The question here is which of 11 films that contain oxygen has an ionisation energy of 5.902 eV, within 0.200 eV. We calculate the ionisation energy one candidate at a time, with PBE0@PBE in GPAW 26.7.0. The structures used here were relaxed beforehand with LDA. Earlier calculations give the band gap of all candidates, collected in the following table.

```
candidate         crystal structure                    film  band gap (eV)
Mg2ZnCdO4(11-20)               P3m1                   4.9 Å           4.18
ZrO2(010)                    P2_1/c                  10.4 Å           4.13
Ge3Se2O4(101)                     –  7 Å, Se at the surface           2.01
SiO2(110)                         –  12 Å, O at the surface           6.59
SiGeO4(100)                  Pmn2_1                   5.5 Å           5.74
ZnO(100)                   P4_2/mnm                   5.6 Å           4.05
Ge3S2O4(101)                      –   7 Å, S at the surface           2.63
Bi2SeO2(101)                 I4/mmm                  11.0 Å           2.81
GeO2(101)                         –   7 Å, O at the surface           3.55
HfO2(100)                  P4_2/nmc                   5.3 Å           4.83
Si4SO7(110)                       –  12 Å, S at the surface           5.20
```

In earlier results for films that contain oxygen, the ionisation energy was mostly higher where the band gap was larger. We use that to pick the next candidate. To begin, we calculate SiGeO4(100) and obtain 9.797 eV. We need to come down, so we try Ge3S2O4(101), whose band gap of 2.63 eV is smaller. The calculation gives 7.166 eV. That is too high, so we move to a crystal with a smaller band gap: Ge3Se2O4(101), at 2.01 eV. It gives 6.042 eV. That matches 5.902 eV within the tolerance, so this crystal is the one, found after three runs.